The question is which of 11 crystals of space group Pm has a bulk modulus of 214.51 GPa, within 6.00 GPa. I calculate the bulk modulus with MACE-MPA-0 in MACE 0.3.16, one candidate at a time. Here is the volume per atom for each candidate, as known from earlier calculations.

| candidate | volume per atom (Å³) |
|---|---|
| PdPt3Si4 | 15.083 |
| MgHg3Se4 | 30.045 |
| ZrTi2NbSi4 | 15.747 |
| MgZn3Te2Se2 | 27.622 |
| MnCo4W3P4 | 11.757 |
| Zr4Ti3VSi8 | 16.116 |
| Al4In4SbAs7 | 26.986 |
| Fe3Ir3AsP2 | 13.283 |
| Mn2Rh2Pb3Sb | 22.309 |
| ZrNi2PtSi4 | 14.745 |
| Al4SbAs2P | 23.933 |

Among crystals of space group Pm, a larger volume per atom mostly goes with a lower bulk modulus, according to earlier results. That guides which candidate I try.

PdPt3Si4 goes first, at 178.78 GPa.

That is too low, so I take a crystal with a smaller volume per atom next: MnCo4W3P4, whose volume per atom is 11.757 Å³. It gives 212.70 GPa.

It falls within the tolerance, so this crystal is the one, found after two runs.